Which of 11 crystals that contain magnesium has a bulk modulus of 150 GPa, within 6 GPa? The bulk modulus is calculated with r2SCAN in the unnamed plane-wave code, one candidate at a time.

Candidates and their formation energy, known from earlier calculations:

| candidate | structure | formation energy (eV/atom) |
|---|---|---|
| MgTiN2 | P3m1 | -1.41 |
| MgHfAl2O6 | R3 | -3.32 |
| MgHgTe2 | R3m | -0.62 |
| MgTe | NiAs type | -1.00 |
| CaMgHf2P4 | P4/mmm | -1.11 |
| MgAlInO4 | R3m | -2.67 |
| MgBi2O6 | P4_2/mnm | -1.39 |
| Mg2Be9Ga | P-62m | 0.36 |
| Y3MgN | Pm-3m | -0.85 |
| CaMg2Hg3O6 | C2/m | -1.75 |
| Mg2SnO4 | Pbam | -2.47 |

Among crystals that contain magnesium, a higher formation energy has mostly gone with a lower bulk modulus in earlier results, and the choice follows this.

1. The search starts with MgTe, which gives 50 GPa.
2. That is too low, so a crystal with a lower formation energy is next: MgAlInO4, at -2.67 eV/atom. It gives 175 GPa.
3. The last two results, on a straight line, call for a formation energy near -2.34 eV/atom. Mg2SnO4 comes closest with -2.47 eV/atom and gives 149 GPa.

This is the crystal that was sought, and the search ends.